## Screening crystals that contain aluminium for a target volume per atom

The aim is to find which of 9 crystals that contain aluminium has a volume per atom of 17.3 Å³, within 0.6 Å³. The volume per atom is calculated for one candidate at a time with LDA in VASP.

The candidates and their known mean atomic mass are as follows.

```
candidate    structure  mean atomic mass (u)
AlBSbN             R3m                 43.39
Al3Ga3As2P4       Pmm2                 46.99
Al2In2Sb3N         R3m                 82.86
Al3InSb4           R3m                 85.35
LaAlPb          I4_1md                124.36
La2AlFeO6       P4/mmm                 45.66
Sc2AlCu        Heusler                 45.11
SrAl2Si2         P-3m1                 39.55
YAlGa2N4            Pm                 38.92
```

To steer the search, the trend from earlier results for crystals that contain aluminium is used. Where the mean atomic mass is higher, the volume per atom is mostly larger as well.

Starting with Al2In2Sb3N, the result is 26.0 Å³. Since the value is above the target, a crystal with a lower mean atomic mass is chosen next. This is Sc2AlCu (45.11 u), which gives 17.5 Å³. This crystal meets the target, which ends the search.